**Finding the biaxial strain in the (10-10) plane at which Al3Ga2SbAs4 (R3m) reaches a chosen mean nearest-neighbour distance**

At what biaxial strain in the (10-10) plane does the mean nearest-neighbour distance of Al3Ga2SbAs4 (R3m) come to 2.531 Å, within 0.002 Å? Calculations with PBE in VASP 6.6.1 will settle this. The calculations are limited to a fixed set of settings, namely 0, +1.2, +2.4 and +3.6 %, and no values in between are available.

The first calculation is done at 0 %. It gives 2.502 Å.
The value so far is too low. Since stretching a crystal usually moves its atoms apart, the next setting should lie on the side this indicates, and so we take +2.4 %, which gives 2.530 Å.
That meets the tolerance, and we can stop after two runs.